Which of 10 niobium-doped crystals has a substitution energy of −1.2 eV, within 0.1 eV? To find out, the substitution energy is calculated with SevenNet-0 in SevenNet for one candidate at a time. The table that follows lists the distance to the site's neighbours of each candidate, taken from earlier calculations.

```
candidate	crystal structure	defect	mean distance to neighbours (Å)
Ti3Al2Mo3C4	P3m1	Nb-doped, cell of 48 atoms	2.149
TiSiC2	P3m1	Nb-doped, cell of 32 atoms	2.070
WTe2	–	Nb-doped, sheet, cell of 36 atoms	2.808
ZrV2	cubic Laves	Nb-doped, cell of 24 atoms	3.039
ZrTiO4	C2/m	Nb-doped, cell of 36 atoms	2.021
AlRu	CsCl type	Nb-doped, cell of 32 atoms	2.616
LiLaTi2O6	Pmm2	Nb-doped, cell of 40 atoms	2.015
WN	P6_3/mmc	Nb-doped, cell of 32 atoms	2.248
ZnO	wurtzite	Nb-doped, cell of 36 atoms	2.093
Zr2CN	R-3m	Nb-doped, cell of 28 atoms	2.312
```

Previous results for niobium-doped crystals indicate that a larger distance to the site's neighbours mostly comes with a lower substitution energy. Candidates are chosen with this in mind.

Calculated first, Nb-doped LiLaTi2O6 has a substitution energy of 1.6 eV. The result lies above the target. The next candidate therefore has a larger distance to the site's neighbours, namely Nb-doped WTe2 at 2.808 Å, and gives −1.1 eV. The crystal sought is therefore this one, found within the tolerance of the target after two runs.